The task is to find the strain along [001] under uniaxial stress for which the maximum zone-centre phonon frequency without LO shift of HfN (rock salt) equals 512.88 cm⁻¹, allowing 0.50 cm⁻¹. Runs are done with PBEsol in Quantum ESPRESSO. We are restricted to 0, +1, +2 and +3 %. Any other setting cannot be run.

First run at 0 %: 502.99 cm⁻¹. A value below the target at the end of the range leaves only one direction open. The run with +1 % comes next and gives 506.72 cm⁻¹. A straight line through the last two runs reaches the target at about +2.7 %. Nearest available setting is +3 %, which gives 512.87 cm⁻¹. This is close enough to 512.88 cm⁻¹, so the search ends here, after three runs.

For reference, the full list of runs, in the sequence they were done:

\begin{tabular}{lr}
\hline
strain (\%) & max. phonon at Γ, no LO shift (cm⁻¹) \\
\hline
0 & 502.99 \\
1 & 506.72 \\
3 & 512.87 \\
\hline
\end{tabular}